The aim was to find, among 13 single layers that contain sulfur, a crystal whose minimum direct gap equals 0.54 eV to within 0.06 eV. Each candidate was calculated in turn using PBEsol in VASP. Earlier calculations provide the mean nearest-neighbour distance of each candidate. These are collected in the following table.

```
candidate      mean nearest-neighbour distance (Å)
Mo3Se2S4                                    2.4167
Hf3TiS8                                     2.4692
Sb2As2Te5S                                  2.7985
TiPtSe2S2                                   2.4375
HfSnS4                                      2.5367
Ga2Sb2Te2SeS3                               2.4862
W2TeS3                                      2.4473
GaIn2S3                                     2.3862
Ga8Te2Se5S                                  2.4473
Sn4TeSe4S3                                  2.6549
NbSeSI2                                     2.5309
PbS                                         2.6621
W3SeS5                                      2.4122
```

In previous work on single layers that contain sulfur, crystals with a larger mean nearest-neighbour distance were found for the most part to have a smaller minimum direct gap. This observation informed the order in which candidates were examined.

We began with Ga2Sb2Te2SeS3, for which the minimum direct gap was calculated to be 0.69 eV. With the result above the target, the search moved to NbSeSI2, whose mean nearest-neighbour distance is larger at 2.5309 Å, and obtained 1.43 eV. NbSeSI2 did not follow the expected trend and moved the result away from the target. Since the mean nearest-neighbour distance evidently does not account for everything, further candidates were calculated. To lower the value, a candidate with a larger mean nearest-neighbour distance was selected. PbS, with 2.6621 Å, gave 1.54 eV. Against expectation, PbS took the value further from the target. The mean nearest-neighbour distance therefore does not determine the outcome on its own, and the search proceeded. Since the value was too high, Sb2As2Te5S was calculated next, its mean nearest-neighbour distance of 2.7985 Å being larger. The result was 0.52 eV. This crystal thus satisfies the target of 0.54 eV and concludes the search.